Adjustment of pressure to obtain a prescribed minimum direct gap for ScAl2Ga3N6 (P3m1)

This section describes a search for the pressure that brings the minimum direct gap of ScAl2Ga3N6 (P3m1) to 2.82 eV, with a tolerance of 0.03 eV. All runs use PBEsol in VASP 6.6.1. Runs are possible at the following settings only: 0, 2, 4 and 8 GPa.

The first run is made at 0 GPa and gives 2.60 eV. Because the first run was placed at the end of the available range and its value was too low, the search is restricted to the settings on one side. The next run uses 4 GPa, and 2.74 eV is obtained.

From a linear estimate based on the last two results, the target is expected near 6.3 GPa. The closest setting that can be used is 8 GPa, where 2.87 eV is obtained. The target of 2.82 eV is bracketed by the results for 4 GPa and 8 GPa, two adjacent settings, and no further setting can be tried. Since neither result is within the tolerance, the search is ended without a match. The closest result, 2.87 eV, belongs to 8 GPa. Interpolating linearly gives about 6.5 GPa for the target.